Our goal is a mean nearest-neighbour distance of 2.197 Å, within 0.020 Å, among 11 crystals of two elements. We run PBE in GPAW 26.7.0 on one candidate at a time.

The following table gives the known mean atomic mass for each candidate.

| candidate | mean atomic mass (u) |
|---|---|
| SnSe (rock salt) | 99 |
| V3Pb (Pm-3n) | 90 |
| MoN (P6_3/mmc) | 55 |
| PdSi (rock salt) | 67 |
| VW3 (Fm-3m) | 151 |
| Al3Cu2 (P-3m1) | 42 |
| AlRu (CsCl type) | 64 |
| MoC (NiAs type) | 54 |
| PdRu (R-3m) | 104 |
| SiGe7 (R3) | 67 |
| SiGe3 (Imm2) | 61 |

Within crystals of two elements, earlier results link the two properties. Crystals with a higher mean atomic mass mostly have a larger mean nearest-neighbour distance, and we pick the next candidate with this in mind. For SiGe3, the first crystal we try, the result is 2.432 Å. Since the result is too high, the next candidate should have a lower mean atomic mass. We take MoC (54 u) and get 2.205 Å. That matches the target within the tolerance, and the search ends with this crystal.